### The volume per atom of CoNiO2 (Pmmm) as a function of biaxial strain in the (100) plane

For CoNiO2 (Pmmm), we seek the biaxial strain in the (100) plane that brings the volume per atom to 9.33 Å³, allowing a deviation of 0.01 Å³. The values come from VASP calculations with PBE. Calculations are available at 0, +0.8, +1.6 and +2.4 % and at no other settings.

We begin at +2.4 %, where the calculation yields 9.56 Å³. It is known that stretching a crystal usually gives it more volume. Given a value that is too high, the search turns to +1.6 %, where the result is 9.48 Å³.

A linear estimate from the last two results puts the target near +0.10 %. The closest setting that can be used is 0 %, where the result is 9.33 Å³. That is close enough to the target of 9.33 Å³, so no further run is needed.